# Selecting from crystals of space group P4/mmm that contain molybdenum by Young's modulus

The question is which of 11 crystals of space group P4/mmm that contain molybdenum reaches a Young's modulus of 67.4 GPa, with a tolerance of 7.0 GPa. SevenNet-l3i5 calculations in SevenNet test one candidate at a time.

Earlier calculations supply the volume per atom for all candidates, which are listed here.

```
candidate   volume per atom (Å³)
MoSiGe                    14.610
Ti2RuMo                   15.145
Co2RuMo                   12.537
TiAl5CoMo                 14.756
Al8NiCuMo2                17.506
TiMoCN                     9.996
NbMoCN                    10.786
WMoO6                     14.327
TiTaMo6                   16.099
V3Mo                      14.118
TaNb4Mo5                  17.043
```

Earlier results for crystals of space group P4/mmm that contain molybdenum show that those with a larger volume per atom mostly have a lower Young's modulus, and this guides the choice.

The first candidate is NbMoCN, and its Young's modulus comes out as 212.9 GPa.

The result is too high. Next is TiAl5CoMo, whose volume per atom is larger at 14.756 Å³, and it gives 64.2 GPa.

That meets the target: TiAl5CoMo, with 64.2 GPa, found in two runs.